The task is to identify which of 8 crystals of three elements has an effective hole mass of 4.352 mₑ, within 0.050 mₑ. The effective hole mass is calculated for one candidate at a time with PBEsol in CP2K 2026.2.

For each candidate, the band gap is already known from previous calculations and is listed below.

| candidate | band gap (eV) |
|---|---|
| CdGeO3 (R-3c) | 0.73 |
| Cd2P2O7 (C2/m) | 2.82 |
| Mg4AsBr5 (P-62m) | 1.52 |
| CsInCl4 (P4_2/nmc) | 3.67 |
| Hf2SN2 (P6_3/mmc) | 0.84 |
| Ba3SeO2 (P-3m1) | 1.27 |
| TiNiGe (half-Heusler) | 0.68 |
| ZnSiO3 (Imm2) | 2.45 |

Earlier results for crystals of three elements show that those with a larger band gap mostly have a larger effective hole mass. This guides the choice of the next candidate. The first candidate is CdGeO3, whose effective hole mass comes out as 2.007 mₑ. With the result too low, a candidate with a larger band gap is selected, namely Cd2P2O7 at 2.82 eV. It yields 1.444 mₑ. Against the expected tendency, Cd2P2O7 gives a result further from the target. The band gap evidently does not determine the outcome on its own, and the search proceeds. Since the result falls short of the target, the next candidate should have a larger band gap. This is CsInCl4 (3.67 eV), which gives 4.328 mₑ. The search is therefore complete, with this crystal as the result after three runs.